Finding the strain along [010] under uniaxial stress that gives Co2IrRu (C2/m) its wanted volume per atom

This search asks at which strain along [010] under uniaxial stress Co2IrRu (C2/m) reaches a volume per atom of 12.690 Å³, within 0.010 Å³. UPET 0.3.1 with PET-OMat-S supplies the values. Only the settings -1.6, -0.8, 0, +0.8 and +1.6 % are available for a run, and the search stays within them.

At -0.8 %, the first calculation yields 12.571 Å³.

The current result is too low. Since stretching a crystal usually gives it more volume, the next run moves to +0.8 %, which gives 12.689 Å³. This meets the target of 12.690 Å³ within the tolerance, after two runs in total.